The target is a volume per atom of 21.9 Å³ for Ge (diamond), to within 0.1 Å³. Runs with PBEsol in GPAW at different values of the pressure are used to locate it. Only the settings 0, 2, 4 and 8 GPa were available for the runs.

We begin at 0 GPa, which yields 23.0 Å³. Because pressure lowers the volume per atom, a result that is too high tells us which side of the range to try next. We therefore choose 4 GPa and obtain 21.8 Å³. This is within the tolerance of the target, so the search ends here. An interpolation between the calculated points places the exact value of 21.9 Å³ near 3.67 GPa.